# SiC (wurtzite): volume per atom against pressure

We look for the pressure at which SiC (wurtzite) has a volume per atom of 10.546 Å³. A deviation of up to 0.010 Å³ is accepted. Each run is a PBE calculation with SIESTA. The list of possible settings is fixed: 0, 1.5, 3 and 6 GPa. Runs at other settings are not possible.

At 0 GPa, the first calculation gives 10.623 Å³. The search stands at a value that is too high. It is known that pressure lowers the volume per atom. Following that, the next setting is 3 GPa. It gives 10.481 Å³. The last two runs suggest, by a straight line, a setting of about 1.6 GPa. The closest we can use is 1.5 GPa. It gives 10.551 Å³. That is within the tolerance of the target. The search ends here.